This entry searches 12 films that contain indium for an ionisation energy of 5.420 eV. A deviation of 0.050 eV is accepted. Each candidate is calculated in turn with LDA in CP2K. Relaxation of the structures was done separately, with r2SCAN.

The following table shows the band gap for each candidate. The values come from earlier calculations.

```
candidate          crystal structure    film  band gap (eV)
Al2GaInSbAs3(010)                 Cm  10.4 Å            0.8
YSc2InN4(100)                 I4/mmm  11.6 Å            0.9
In5AsP3N(010)                   Imm2   8.2 Å            0.3
GaInF6(11-20)                    R-3  12.9 Å            3.0
In5As4P(100)                   I-4m2   6.4 Å            0.4
GaInAsN(11-20)                   R3m   5.4 Å            0.2
Ga2InP3(110)                  Cmc2_1   7.7 Å            1.7
In3SbAsP(010)                     Cm   6.5 Å            0.4
AlInP2(100)                    P-4m2  18.0 Å            1.0
MgInBr3(001)                    Pnma  22.7 Å            2.0
In3P2N(11-20)                   P3m1   3.9 Å            1.6
Al2GaInN4(010)                    Cm   8.1 Å            1.5
```

The choice of candidate follows a rule for films that contain indium. In earlier results, a larger band gap mostly came with a higher ionisation energy.

1. Candidate one is Ga2InP3(110). The calculated value is 5.678 eV.
2. The value is too high. The search moves to a smaller band gap. For In3P2N(11-20), with 1.6 eV, the result is 5.638 eV.
3. The target is lower. Hence Al2GaInN4(010) is tried, whose band gap is smaller at 1.5 eV. Its value is 5.756 eV.
4. The result for Al2GaInN4(010) moved away from the target. This runs against the rule of thumb. So the band gap is not all that counts. The search goes on. Since the result lies above the target, we turn to a crystal with a smaller band gap, namely AlInP2(100) at 1.0 eV. It gives 5.433 eV.

This is the crystal sought. The search stops after four runs.